To find which of 12 crystals that contain niobium reaches a formation energy of −0.9481 eV/atom (within 0.0400 eV/atom), candidates were run one by one with PBE in CP2K.

For each candidate, the volume per atom is already known from earlier calculations:

```
candidate,structure,volume per atom (Å³)
TaNb3C4,Pm-3m,11.3
Nb3V2N5,R-3m,10.0
Ta3NbC4,C2/m,11.1
NbSi2,Fddd,14.8
NbCrSiC,Pmm2,12.4
Ta2Nb3C5,Amm2,11.5
HfNbSi2,R-3m,18.0
Ta2NbN3,R32,10.9
Hf3NbC4,Pm-3m,12.2
NbSbSe4,Cmmm,28.0
Nb3AsP2,Cm,16.7
NbSiGeC,P3m1,16.7
```

Guided by earlier results for crystals that contain niobium, where a larger volume per atom mostly came with a higher formation energy, the search picks candidates accordingly.

1. First up is NbCrSiC, at −0.0048 eV/atom.
2. Too high. Moving to a smaller volume per atom, the next candidate is Nb3V2N5 (10.0 Å³), which gives −1.0199 eV/atom.
3. Drawing a straight line through the last two points places the target near a volume per atom of 10.2 Å³. Ta2NbN3 (10.9 Å³) is nearest among those left and gives −1.2012 eV/atom.
4. The result for Ta2NbN3 moved away from the target, against the rule of thumb, so volume per atom is not all that counts. The search continues. Next, Hf3NbC4, picked for its larger volume per atom of 12.2 Å³ because the last value was too low. It returns −0.9645 eV/atom.

Target of −0.9481 eV/atom met. This crystal is the one the search was after.